The question here is at which biaxial strain in the (11-20) plane the volume per atom of Al3SbAs2 (P3m1) reaches 23.461 Å³, within 0.070 Å³. We'll answer it with PET-OMat-S+D3(BJ) calculations in UPET 0.3.1. We can only run it at -4.5, -3, -1.5 and 0 %, so those are the settings to pick from.

First try: 0 %, which gives 24.805 Å³. The value so far is too high, and we know that stretching a crystal usually gives it more volume. That points us to -3 %, which gives 23.867 Å³. If you draw a straight line through the last two points, it reaches the target near -4.3 %. So we go to -4.5 %, the closest available, and get 23.453 Å³. That's within the tolerance of the target, so we can stop here.